Here the goal is a mean nearest-neighbour distance of 2.89 Å, to within 0.04 Å, and the candidates are 17 crystals that contain tin. Using PBE in Quantum ESPRESSO, we calculate them one at a time.

Here is the known mean atomic mass for each candidate:

```
candidate             mean atomic mass (u)
Ge3Sn3N8 (R3)                         49.0
PtSn2 (fluorite)                     144.2
AgAuPd6Sn4 (P-3m1)                   118.2
HfTi2Ni3Sn3 (Imm2)                    89.6
Ba2Hf4SnPbO12 (Pmm2)                  75.3
Sr2RuSnO6 (I4/m)                      49.1
Mn6GeSnC2 (P4/mmm)                    54.5
La2SnS2N2 (P-6m2)                     69.8
ZrGe2SnO6 (P4/mmm)                    45.1
ZnIn4SnN6 (Cm)                        60.6
Hf3SnO8 (Cmmm)                        65.2
Si2GeSnO8 (Pm)                        31.3
TiSnSO2 (P4/mmm)                      46.1
ZnCd2SnO4 (Pmm2)                      59.1
La2Au2SnAs (P-6m2)                   144.2
Si2GeSn (P3m1)                        61.9
Si8GeSn (R3m)                         41.6
```

Previous results give us a rule of thumb for crystals that contain tin. When their mean atomic mass is higher, their mean nearest-neighbour distance is mostly larger too, and this guides the choice. Mn6GeSnC2 goes first, and its mean nearest-neighbour distance comes out at 2.07 Å. That falls short of the target, which points to a higher mean atomic mass. The choice is La2Au2SnAs, with a mean atomic mass of 144.2 u, and it comes out at 2.91 Å. That matches the target of 2.89 Å, so this crystal is the one the search was after.